Among 10 crystals that contain selenium, the crystal with an effective hole mass of 0.48 mₑ, within 0.02 mₑ, was searched for by calculating candidates individually with N12 in VASP.

The band gap of each candidate, as obtained in earlier calculations, appears in the table below.

| candidate | structure | band gap (eV) |
|---|---|---|
| AlCd2AuSe4 | I-42m | 0.31 |
| AlCd2AgSe4 | I-42m | 0.89 |
| MgCu2GeSe4 | I-42m | 0.31 |
| CaMgInAgSe4 | I-4 | 1.39 |
| Ca2InAgSe4 | I-42m | 1.40 |
| LiAlCd2Se4 | I-42m | 1.72 |
| Mg2InAgSe4 | I-42m | 1.28 |
| LiGaSe2 | I-42d | 2.21 |
| LiGa2AgSe4 | I-4 | 1.35 |
| MgZn5Se6 | Pmm2 | 1.60 |

Earlier data for crystals that contain selenium suggest that the band gap and the effective hole mass vary together: where the band gap is larger, the effective hole mass is mostly larger as well. The choice of candidates followed this pattern. We began with MgCu2GeSe4, for which the effective hole mass was calculated to be 0.19 mₑ. With the result below the target, the search moved to AlCd2AgSe4, whose band gap is larger at 0.89 eV, and obtained 0.35 mₑ. Joining the last two results by a straight line gives a band gap of approximately 1.36 eV for the target. The candidate nearest to this, LiGa2AgSe4 (1.35 eV), returned 0.41 mₑ. A linear estimate based on the two latest results puts the target near a band gap of 1.89 eV. The nearest remaining candidate is LiAlCd2Se4, with 1.72 eV, which yielded 0.39 mₑ. Contrary to the rule of thumb, the value for LiAlCd2Se4 lies further from the target, so the band gap is not all that matters. The search was continued. Since the value was too low, LiGaSe2 was calculated next, its band gap of 2.21 eV being larger. The result was 0.47 mₑ. As the value lies within the tolerance, this is the crystal sought, found after five runs.